# Tuning the lattice parameter c of SiC (P6_3mc) by pressure

I need the pressure at which SiC (P6_3mc) has a lattice parameter c of 9.960 Å, with a tolerance of 0.007 Å. To find it I ran Tersoff calculations in LAMMPS 22 Jul 2025 at several settings. I can run the calculation at 0, 2.5, 5, 7.5 and 10 GPa and at no other setting.

Starting point: 0 GPa, with a result of 10.067 Å.

Status: the value is too high. From physics, pressure usually shortens the lattice parameters. I therefore ran 2.5 GPa next, which returned 10.031 Å.

A straight line through the last two runs reaches the target at about 7.4 GPa. The nearest available setting is 7.5 GPa, which gives 9.963 Å.

This value is acceptable, and I stopped the search.